### Setting the Fermi velocity of MnS (rock salt) through the biaxial strain in the (001) plane

For MnS (rock salt), the biaxial strain in the (001) plane is sought at which the Fermi velocity equals 4.8 ×10⁵ m/s within a tolerance of 0.1 ×10⁵ m/s. The calculations use PBE in GPAW 26.7.0. At settings other than -2.4, -1.2, 0, +1.2 and +2.4 %, no runs could be done.

A first run is made at 0 %. It gives 5.0 ×10⁵ m/s. The value lies above the target. To establish the direction of change, a further run is made at +2.4 %, which yields 4.6 ×10⁵ m/s. A straight line through the last two runs reaches the target at about +1.2 %. The nearest available setting is +1.2 %, which gives 4.8 ×10⁵ m/s. With this value the tolerance is met, and the search is complete.